The question is at which thickness of a film with (11-20) faces the mean nearest-neighbour distance of Al2O3 (R3m) reaches 1.7947 Å, within 0.0010 Å. I answered it with PBEsol calculations in the unnamed plane-wave code. The settings available to me are 4.5, 6, 7.5 and 9 Å, and nothing in between.

At 6 Å, the first result is 1.7793 Å. That lies below the target. A second run at 7.5 Å was needed to find the direction. It gives 1.7942 Å. That result meets the target within the tolerance. No further runs are needed.